Search over pressure for a wanted elastic constant C44 of C (diamond)

The question was at which pressure the elastic constant C44 of C (diamond) reaches 598 GPa, within 2 GPa. It was answered by calculations with PBEsol in Quantum ESPRESSO. No runs can be made at settings other than 0, 3, 6, 9 and 12 GPa.

The first run, at 0 GPa, gave 577 GPa.

Since the first run already used an extreme setting and its value came out too low, the search could only continue in one direction. The next run was made at 6 GPa, which gave 593 GPa.

By a linear estimate through the last two runs, about 7.9 GPa would be needed. At 9 GPa, the nearest setting available, 602 GPa was obtained.

The search ended without a suitable setting. The results for 6 GPa and 9 GPa, which are neighbours among the available settings, enclose the target of 598 GPa, yet both lie outside the tolerance. 9 GPa comes closest, at 602 GPa, and linear interpolation between the two gives about 7.7 GPa for the target.